For ZrTiPb2O6 (Pmm2), the biaxial strain in the (001) plane is sought at which the strain normal to the plane amounts to -1.524 %, with a tolerance of 0.300 %. Calculations with SevenNet-l3i5+D3(BJ) in SevenNet 0.13.0 serve to find it. The settings open to calculation are restricted to -1.6, -0.8, +0.8 and +1.6 %.

The search is begun at -1.6 %, where 3.194 % is obtained.

Because the current result is too high and a crystal that is stretched in a plane usually gets thinner across it, the search proceeds to -0.8 %. The value found there is 1.426 %.

A linear estimate from the last two runs places the target at about +0.53 %. The run is therefore made at +0.8 %, the nearest available setting, and yields -1.430 %.

The deviation from the target of -1.524 % is within the tolerance, so the search stops here, after three runs in all.